The exercise asked at which uniaxial strain along z the band gap of TlBiS2 (R-3m) reached 0.25 eV, within 0.01 eV. Calculations with PBEsol in the unnamed code were used to answer it. Calculations were limited to the settings 0, +0.6, +1.2, +1.8, +2.4 and +3 %.

We began at 0 % and obtained 0.15 eV.

With the first run at the end of the available range and its result too low, every remaining candidate lay on one side. We took +1.8 % next and obtained 0.29 eV.

Treating the last two results as lying on a straight line gave an estimate of about +1.29 %, so the next run was made at +1.2 %, yielding 0.25 eV.

With the result inside the tolerance around the target of 0.25 eV, the search finished after three runs.

Each of the runs above appears in the table below, listed in the order of calculation.

```
strain (%)  band gap (eV)
0                    0.15
1.8                  0.29
1.2                  0.25
```